The biaxial strain in the (0001) plane required for the mean nearest-neighbour distance of ZrMoN2 (P-6m2) to reach 2.2427 Å, within a tolerance of 0.0020 Å, is located by a series of PBE runs in CP2K 2026.2. No settings other than 0, +1, +2 and +3 % were available for the calculations.

A value of 2.2186 Å results from the initial calculation at 0 %. +1 % was tried next, because the value so far was too low and stretching a crystal usually moves its atoms apart. It gave 2.2285 Å. Linear estimation based on the last two runs gives a setting of about +2.4 %. The run at +2 %, the closest available, results in 2.2388 Å. The direction is confirmed but the distance is too short, so the next run is placed at +3 %. It results in 2.2495 Å. No setting meets the tolerance. The neighbouring settings +2 % and +3 % give results either side of the target of 2.2427 Å, but neither lies close enough. The nearer is +2 %, with 2.2388 Å, and a straight line between the two results reaches 2.2427 Å at about +2.4 %.